At which pressure does the lattice parameter a of YNbTe2Se2 (P-6m2) come to 3.88 Å, within 0.01 Å? We find out with r2SCAN+D3(BJ) in VASP 6.6.1. Our data set gives results at 0, 2, 4, 6 and 8 GPa only.

The first run, at 2 GPa, gives 3.86 Å. Physics points the way here: pressure usually shortens the lattice parameters. With the value too low, we pick 0 GPa. The result is 3.91 Å. No setting meets the target of 3.88 Å. The settings 0 GPa and 2 GPa are neighbours, and the target lies between their results. Neither result falls within the tolerance. The closest is 2 GPa, with 3.86 Å. A straight line between the two results reaches 3.88 Å at about 1.2 GPa.